**How we set the volume per atom of SiGe (Pmma) by changing the biaxial strain in the (100) plane**

We wanted to find the biaxial strain in the (100) plane at which SiGe (Pmma) had a volume per atom of 21.616 Å³, give or take 0.060 Å³. For that we ran Tersoff in LAMMPS 22 Jul 2025. Only the settings -1.2, 0, +1.2 and +2.4 % are admissible for the calculations.

To begin with we ran at 0 %, and the result was 21.275 Å³. Since stretching a crystal usually gives it more volume, and our value was too low, we went to +2.4 % next. It came out at 22.016 Å³.

We drew a straight line through the last two points, which hit the target near +1.1 %. We ran at +1.2 %, the closest setting we had, and got 21.646 Å³. That landed within the tolerance, which ended the search.

The runs we described are gathered here in the order in which we carried them out.

```
strain (%)  volume per atom (Å³)
0                         21.275
2.4                       22.016
1.2                       21.646
```